### Finding the biaxial strain in the (001) plane that gives Ni2Pt2Si3Ge (Pm) a chosen strain normal to the plane

The aim is to find the biaxial strain in the (001) plane giving Ni2Pt2Si3Ge (Pm) a strain normal to the plane of 0.974 %, accurate to 0.200 %. Each run is a PBEsol calculation in VASP. The set of possible runs is fixed: -1.6, -0.8, +0.8 and +1.6 %.

The search begins with a run at +1.6 %, giving -1.671 %.

The current value is too low. It is known that a crystal that is stretched in a plane usually gets thinner across it, so +0.8 % is the sensible next step. The run at +0.8 % gives -0.854 %.

The linear estimate based on the last two results is about -0.99 %, so the next run is at -0.8 %, the nearest available setting. It gives 0.900 %.

The result lies within the tolerance, which ends the search after three runs.

Summary of runs, earliest first:

```
strain (%)  normal strain (%)
1.6                    -1.671
0.8                    -0.854
-0.8                    0.900
```